The task is to find, among 9 crystals of space group Cm that contain arsenic, one with a shear modulus of 24.88 GPa within 0.70 GPa. Candidates are calculated one by one with MACE-MPA-0+D3(BJ) in MACE. The volume per atom of each candidate is known from earlier calculations and is listed below.

| candidate | volume per atom (Å³) |
|---|---|
| Ga6AsP5 | 20.65 |
| Ga3In3Sb4AsP | 28.93 |
| Al3In3SbAs2P3 | 25.06 |
| In6SbAs4P | 29.04 |
| AlGa3In2Sb3As3 | 27.44 |
| Al2InSbAs2 | 26.28 |
| AlGa3In2Sb2As4 | 26.58 |
| Al2GaAs2P | 21.89 |
| Ga2InSb2As | 28.60 |

The search is guided by a trend seen in earlier results for crystals of space group Cm that contain arsenic: where the volume per atom is larger, the shear modulus is mostly lower.

Starting with In6SbAs4P, the result is 21.71 GPa. Too low, so the search moves to a smaller volume per atom. The choice is AlGa3In2Sb3As3, with 27.44 Å³, which gives 25.30 GPa. The result lies within the tolerance, so this crystal is the one sought. The search took two runs.